# Screening crystals that contain mercury by effective electron mass

Here we search among 10 crystals that contain mercury for one with an effective electron mass of 0.05 mₑ, within 0.01 mₑ. Each candidate is calculated in turn with PBEsol in GPAW.

The table below gives the minimum direct gap for each candidate, as obtained in earlier calculations.

| candidate | structure | minimum direct gap (eV) |
|---|---|---|
| RbKHg2F6 | P4/mmm | 2.49 |
| Zn2HgTe3 | P3m1 | 0.28 |
| BaHg2Si2Se7 | Pc | 1.03 |
| Zn2BeHg3S6 | Cm | 0.54 |
| Mg5HgTe2Se3S | Cm | 1.37 |
| Mg3HgSeS3 | P3m1 | 1.27 |
| MgHgS2 | P6_3mc | 0.76 |
| Mg5HgTe5S | Cm | 1.49 |
| Zn5HgTe5S | Cm | 0.47 |
| AlGaHgSe4 | I-4 | 1.35 |

Previous results for crystals that contain mercury point to a simple trend, in which those with a larger minimum direct gap mostly also have a larger effective electron mass. The choice of candidates follows this trend. Starting with Mg5HgTe2Se3S, we get 0.16 mₑ. That is too high, so next comes a crystal with a smaller minimum direct gap: MgHgS2, whose minimum direct gap is 0.76 eV. It gives 0.11 mₑ. The result is above the target, so we pick a crystal with a smaller minimum direct gap. Zn2HgTe3, at 0.28 eV, gives 0.03 mₑ. The straight line through the last two results meets the target at a minimum direct gap of about 0.40 eV, so Zn5HgTe5S, with 0.47 eV, comes next. It gives 0.08 mₑ. The results so far and the rule that guided the search indicate that the crystal we are after should have a minimum direct gap between 0.28 eV and 0.47 eV. None of the untried candidates falls in that range, so the search ends here without a match. The closest result was that of Zn2HgTe3, at 0.03 mₑ.